The task is to find a crystal with a density of states near the Fermi level of 0.84 states/eV per atom, within 0.03 states/eV per atom, among 13 crystals that contain cobalt. Each candidate is calculated separately with LDA in GPAW 26.7.0. The calculations start from structures relaxed with another method, PBE. The table below lists the mean atomic masses of the candidates, which are already known.

```
candidate    structure  mean atomic mass (u)
TiCo6W          P4/mmm                  73.2
CoNi2Cu3          Pmmm                  61.2
TaCo5IrMo         Amm2                  95.5
VCoO4             Cmmm                  29.0
AlCo2Ag2As        P3m1                  72.6
CoCu6Pt          P-6m2                  79.4
Mn2CoCuSb2         R3m                  79.3
HfCo3P2         P6/mmm                  69.5
CoCuSi2         Pmn2_1                  44.7
AlCo2Ir         P4/mmm                  84.3
FeCoNi            P2/m                  57.8
Fe2CoNi3Pd2       Pmm2                  69.9
TiCoNiCu          P4mm                  57.3
```

The choice is guided by a trend seen in earlier results for crystals that contain cobalt. In these, the density of states near the Fermi level is mostly higher where the mean atomic mass is higher. We begin with TaCo5IrMo, which gives 0.97 states/eV per atom. The next candidate, CoCu6Pt, has a lower mean atomic mass of 79.4 u, since the last result was too high. It gives 0.84 states/eV per atom. The result falls within the tolerance around the target. This crystal is therefore the one looked for, found after two runs.